## Selecting from crystals that contain scandium by longitudinal speed of sound

This workflow searches 11 crystals that contain scandium for one whose longitudinal speed of sound equals 8.91 km/s to within 0.10 km/s, calculating candidates one after another with LDA in the unnamed code.

The table below lists the mean nearest-neighbour distance of each candidate, as known from earlier calculations.

```
candidate          mean nearest-neighbour distance (Å)
ScPO4 (I-4)                                     1.5941
Sc2AlInN4 (Pmmm)                                2.1334
ScAl2GaO6 (R3)                                  1.8822
Sc3GaInN5 (R3m)                                 2.1949
LaScTaNbO8 (C2)                                 1.9513
ScAlO3 (R-3)                                    1.9020
ScAlGa2Se6 (R3)                                 2.5035
ScAlO3 (P6_3/mmc)                               1.8945
YScAl2O6 (R3)                                   1.9498
YSc2AlO6 (R3)                                   1.9789
Sc4C3 (R-3m)                                    2.1594
```

Among crystals that contain scandium, earlier results show that those with a larger mean nearest-neighbour distance mostly have a lower longitudinal speed of sound. This guides the choice of the next candidate.

The search starts with Sc2AlInN4, and the calculation gives 8.71 km/s. Since the result lies below the target, a crystal with a smaller mean nearest-neighbour distance is taken next: YSc2AlO6, at 1.9789 Å, which gives 8.23 km/s. Here the rule of thumb fails: YSc2AlO6 moves the result away from the target, showing that the mean nearest-neighbour distance alone does not determine it. The workflow continues with another candidate. With the last result too low, ScAl2GaO6 is chosen next for its smaller mean nearest-neighbour distance of 1.8822 Å. Its calculation gives 8.93 km/s. This crystal satisfies the target within the tolerance, which ends the search after three runs.